### Finding a set defect formation energy among point defects in crystals that contain tin

Search over 9 point defects in crystals that contain tin for a defect formation energy of 9.43 eV, within 0.30 eV. Method: PBEsol. Program: the unnamed code. One candidate per run. Earlier calculations give the outward shift of the neighbours of each candidate:

| candidate | crystal structure | defect | mean outward shift of neighbours (Å) |
|---|---|---|---|
| Ba2ZrSnO6 | P4/mmm | O vacancy (next to 2 Zr), cell of 29 atoms | 0.000 |
| CdSn3Se4 | R-3m | Se-on-Sn antisite (site 2 of 2), cell of 32 atoms | −0.015 |
| SiGe2Sn | P3m1 | Si-on-Ge antisite (site 4 of 4), cell of 32 atoms | −0.040 |
| Sn4TeS7 | – | Sn vacancy (next to 6 S), sheet, cell of 35 atoms | −0.275 |
| Ba3Sn2PbO9 | P-3m1 | Ba vacancy (site 2 of 2), cell of 29 atoms | 0.074 |
| Si3Ge3SnC | Pmm2 | C vacancy, cell of 31 atoms | −0.107 |
| CuPd2Sn | P4/mmm | Sn vacancy, cell of 31 atoms | −0.052 |
| NiCuAgSn | P2_1/m | Cu vacancy, cell of 31 atoms | −0.040 |
| SnPb4TeSe4 | Cm | Pb-on-Se antisite (site 2 of 4), cell of 30 atoms | 0.060 |

For point defects in crystals that contain tin, outward shift of the neighbours and defect formation energy mostly rise together: a larger outward shift of the neighbours, a higher defect formation energy. This guides which candidate comes next.

The Sn vacancy in Sn4TeS7 is calculated first. It gives 3.76 eV. This is too low. The next candidate is the C vacancy in Si3Ge3SnC, whose outward shift of the neighbours is larger, at −0.107 Å. It gives −0.20 eV. The result for the C vacancy in Si3Ge3SnC moved away from the target, against the rule of thumb. So the outward shift of the neighbours is not all that counts. The search goes on. A larger outward shift of the neighbours should raise the result, so the Ba vacancy in Ba3Sn2PbO9 (0.074 Å) is calculated next, giving 9.35 eV. This is the one that was looked for, with the target of 9.43 eV met.